# Screening crystals that contain germanium for a target minimum direct gap

We looked for a crystal with a minimum direct gap of 4.84 eV, give or take 0.10 eV, among 11 crystals that contain germanium. Candidates were calculated one by one with PBE in Quantum ESPRESSO. These calculations start from structures that were relaxed with PBEsol beforehand. The mean atomic mass is already known for every candidate and is listed below.

\begin{tabular}{lrr}
\hline
candidate & structure & mean atomic mass (u) \\
\hline
Si3GeO8 & P3m1 & 23.74 \\
SiGeO4 & I4\_1md & 27.45 \\
Sc2SiGeO7 & Cm & 27.51 \\
HfGeO4 & Cmmm & 52.52 \\
ZrHfGeSnO8 & Pm & 49.09 \\
Si3GeO8 & P321 & 23.74 \\
Si4GeSnO12 & C2 & 27.54 \\
Si3GeO8 & P-4 & 23.74 \\
Si3Ge5 & P3m1 & 55.93 \\
HfGe2SnO8 & Cmm2 & 47.54 \\
GeSnS4 & I-4 & 53.26 \\
\hline
\end{tabular}

In earlier results for crystals that contain germanium, the ones with a higher mean atomic mass have mostly had a smaller minimum direct gap. We use this to pick the next candidate.

1. First up is ZrHfGeSnO8. Its minimum direct gap comes out at 2.14 eV.
2. Too low. We move to a lower mean atomic mass and try Si3GeO8 (P3m1) (23.74 u), which gives 4.77 eV.

That fits, so the search stops with this crystal.